Among 12 crystals of space group R-3m, one is sought whose mean nearest-neighbour distance equals 2.594 Å to within 0.030 Å. Calculations with PBEsol in VASP 6.6.1 are made for a single candidate at a time.

For each candidate, the mean atomic mass is available in advance, as follows.

| candidate | mean atomic mass (u) |
|---|---|
| RbScO2 | 40.6 |
| CoCuPt2 | 128.2 |
| NaP3 | 29.0 |
| Cu3Pb | 99.5 |
| ZrTa6C7 | 90.1 |
| MgTiN2 | 25.0 |
| Sc4VN5 | 30.1 |
| CaMgO2 | 24.1 |
| ZrTi2B6 | 28.0 |
| Co4NiSi10 | 38.4 |
| NiAuO2 | 71.9 |
| GaAg | 88.8 |

In earlier work on crystals of space group R-3m, those with a higher mean atomic mass were mostly found to have a larger mean nearest-neighbour distance. Candidates are picked with this in mind. MgTiN2 is taken first, and its mean nearest-neighbour distance is 2.102 Å. With the value below the target, a candidate with a higher mean atomic mass is needed, and Cu3Pb (99.5 u) gives 2.597 Å. This is the crystal that was sought, and the search ends here.